The goal is a crystal with a lattice parameter a of 5.4467 Å. A deviation of up to 0.0400 Å is accepted. There are 14 crystals of space group Ccce to choose from. We calculate them one by one with PET-OMat-S in UPET. We already know the mean atomic mass of every candidate. The values are listed here.

| candidate | mean atomic mass (u) |
|---|---|
| Al4Cu | 34 |
| Al4Pd | 43 |
| In4Au | 131 |
| Al4Pt | 61 |
| PtSb4 | 136 |
| PdSn4 | 116 |
| IrSn4 | 133 |
| PtSn4 | 134 |
| Ga4Au | 95 |
| In4Ni | 104 |
| Al4Au | 61 |
| Al4Co | 33 |
| PtPb4 | 205 |
| AuSi4 | 62 |

Earlier results for crystals of space group Ccce show that those with a higher mean atomic mass mostly have a larger lattice parameter a. This guides the choice of candidate.

The search begins with Ga4Au, which gives a lattice parameter a of 5.7479 Å. Too high. The next candidate should have a lower mean atomic mass. AuSi4, at 62 u, gives 5.5912 Å. The value exceeds the target. A lower mean atomic mass is called for. Al4Pd has 43 u and gives 5.4452 Å. The crystal matches the target within the tolerance. The search ends.